The question is at which pressure the lattice parameter b of PtWSe4 (P2/m) reaches 3.6062 Å, within 0.0010 Å. Calculations with rVV10 in the unnamed code answer it. The only settings that can be computed are 0, 0.5, 1 and 1.5 GPa.

At 0 GPa, the first run gives 3.6128 Å. The current value is too high. From physics, pressure usually shortens the lattice parameters. The search therefore moves to 0.5 GPa. This run gives 3.6057 Å. This value, 3.6057 Å at 0.5 GPa, lies within the tolerance. The search ends here after two runs.